We search among 12 films with (010) faces that contain antimony for one with a surface energy of 0.452 J/m² within 0.020 J/m², computing one candidate after the other with PBEsol in VASP 6.6.1. From earlier calculations we already know the mean nearest-neighbour distance of every candidate. The table collects these values.

| candidate | crystal structure | film | mean nearest-neighbour distance (Å) |
|---|---|---|---|
| AlGa2SbAs2(010) | Imm2 | 6.2 Å | 2.491 |
| Al2Ga3Sb4As(010) | Cm | 6.4 Å | 2.575 |
| Al3GaSb3P(010) | Cm | 6.3 Å | 2.510 |
| Al6SbAsP4(010) | Cm | 17.9 Å | 2.386 |
| In2SbAs(010) | Cm | 11.4 Å | 2.787 |
| Al4Sb3As(010) | Cm | 8.6 Å | 2.557 |
| AlIn2Sb3(010) | Imm2 | 13.6 Å | 2.725 |
| AlGa3Sb4(010) | Cm | 6.5 Å | 2.651 |
| NiSb2(010) | Pnnm | 6.3 Å | 2.486 |
| Sb4Te3S3(010) | Cm | 8.2 Å | 2.572 |
| CaSb2(010) | Cmcm | 8.5 Å | 2.978 |
| Ga4InSb4P(010) | Cm | 4.3 Å | 2.509 |

To choose candidates, we use a trend from earlier results: among films with (010) faces that contain antimony, a larger mean nearest-neighbour distance mostly comes with a lower surface energy. We start with AlGa3Sb4(010), which gives 0.599 J/m². We need a larger mean nearest-neighbour distance and take AlIn2Sb3(010), with 2.725 Å. It returns 0.452 J/m². With this the target 0.452 J/m² is reached, and this crystal is our answer. The search uses two runs.